Goal of this workflow: a density of 7.0 g/cm³ (within 0.1 g/cm³) for FeSbS (P2_1/c), reached by adjusting the share of Sb replaced by As. Each run is a PET-OMat-S calculation in UPET 0.3.1. Calculations are possible at 0, 25, 50, 75 and 100 %, and at no other settings.

Our first setting is 25 %, which gives 6.8 g/cm³.

This is too low. To find out which way the value moves, we make a second run at 50 % and get 6.6 g/cm³.

We reverse the direction of the search and run at 0 %. There the value is 7.0 g/cm³.

This meets the target within the tolerance. The search took three runs in total.

Here is the full list of runs described above, from first to last.

| share replaced (%) | density (g/cm³) |
|---|---|
| 25 | 6.8 |
| 50 | 6.6 |
| 0 | 7.0 |